Screening films that contain bismuth by ionisation energy

Among 9 films that contain bismuth, the aim is one with an ionisation energy of 5.08 eV, within 0.07 eV. Candidates are calculated one after another with r2SCAN in VASP. These values rest on structures relaxed with PBEsol.

For each candidate, the band gap is known from previous calculations:

```
candidate           crystal structure                     film  band gap (eV)
In3BiSb2(10-10)                     –  12 Å, Bi at the surface           0.63
In5Bi2Sb3(110)                      –  12 Å, Bi at the surface           0.76
Bi4Te3S3(010)                      Cm                    8.4 Å           1.12
K3Ag2Bi5S10(11-20)                  –  10 Å, Ag at the surface           1.03
KMgBi(100)                          –    7 Å, K at the surface           0.72
BaLiBi(11-20)                   P-6m2                    9.7 Å           0.40
Sc2BiBrO4(101)                 P4/mmm                    7.2 Å           3.24
LiBiTeSe(100)                  Pmn2_1                    8.9 Å           0.97
TlBiTeSe(11-20)                   R3m                    6.6 Å           0.41
```

Earlier results for films that contain bismuth show that those with a larger band gap mostly have a higher ionisation energy. I used this to choose the candidates.

For TlBiTeSe(11-20), the first candidate, the result is 4.49 eV. Too low. I moved to a larger band gap with LiBiTeSe(100) (0.97 eV), which gives 5.14 eV. That meets the target of 5.08 eV, and the search stops after two runs.